**Protocol: the pressure needed for a target elastic constant C11 of AgCl (rock salt)**

Aim: the pressure that brings the elastic constant C11 of AgCl (rock salt) to 88 GPa, within 4 GPa. Method: PBEsol in Quantum ESPRESSO 7.5. My calculations are restricted to the settings 0, 2, 4 and 6 GPa, so I cannot evaluate any value in between.

I start at 0 GPa. The result is 78 GPa.

I began at the extreme setting of the range. That result fell short of the target, which leaves only the settings on one side. With 2 GPa I get 97 GPa. I stop here with no setting inside the tolerance. The results for the adjacent settings 0 GPa and 2 GPa lie on either side of 88 GPa. Of these, 2 GPa comes closer, at 97 GPa. Interpolating linearly between them, I would expect the target at about 1.1 GPa.